Which of 12 crystals that contain lanthanum reaches an electronic permittivity of 5.23, within 0.08? To answer this, I computed the electronic permittivity of one candidate at a time with PBEsol in VASP. Earlier calculations provide the minimum direct gap for each of the candidates. These values are collected in the table below.

```
candidate,minimum direct gap (eV)
LaScO3 (P6_3/mmc),3.37
La2HfPbO6 (R-3),2.59
La2LuAlO6 (C2/m),3.93
LaSO (Cmce),1.94
LaLuMgO4 (I4mm),2.97
La2MgS4 (spinel),1.63
KLaZnH6 (P3m1),1.52
LaBrCl2 (Pm),3.66
LaLuO3 (P6_3/mmc),3.18
La2AlGaO6 (R-3),4.35
LaYSi2O7 (C2),4.76
La2AlGaO6 (P4/mmm),3.53
```

Within crystals that contain lanthanum, earlier calculations show that the electronic permittivity mostly moves against the minimum direct gap, such that a larger minimum direct gap means a lower electronic permittivity. The search followed this trend.

My first calculation was for La2AlGaO6 (R-3), giving 4.76. The value falls short of the target. I therefore chose a candidate with a smaller minimum direct gap, namely La2LuAlO6 (3.93 eV), and obtained 4.84. A straight line through the last two results puts the target at a minimum direct gap of about 1.88 eV. Of the remaining candidates, LaSO comes closest, at 1.94 eV, and it gave 6.07. Drawing a straight line through the two most recent points, I expect the target at a minimum direct gap of roughly 3.30 eV. I therefore calculated LaScO3, whose minimum direct gap of 3.37 eV is the closest left, and obtained 4.49. A linear estimate from the last two results places the target near a minimum direct gap of 2.70 eV. The nearest remaining candidate is La2HfPbO6, with 2.59 eV, which gave 5.23. The crystal thus meets the criterion, and the search was complete after five runs.